### The effective hole mass of Ge3SnSe4 (Pm) as a function of biaxial strain in the (001) plane

For Ge3SnSe4 (Pm), which biaxial strain in the (001) plane brings the effective hole mass to 0.409 mₑ, give or take 0.006 mₑ? We find out by running LDA in SIESTA. The crystal structures had been relaxed beforehand, using rev-vdW-DF2. In this set of calculations, runs are possible at -0.75, 0, +0.75 and +1.5 % and nowhere in between.

Starting at −0.75 %, we obtain 0.365 mₑ. We started at the edge of the range and landed too low. From here the search can only go one way, so we try 0 %. This gives 0.388 mₑ. From a linear estimate, the target should lie near +0.68 %. The closest setting available is +0.75 %, giving 0.409 mₑ. This is within the tolerance, and no further runs are needed.

Here are all of these runs together, in the order in which we did them.

```
strain (%)  hole mass (mₑ)
−0.75                0.365
0                    0.388
0.75                 0.409
```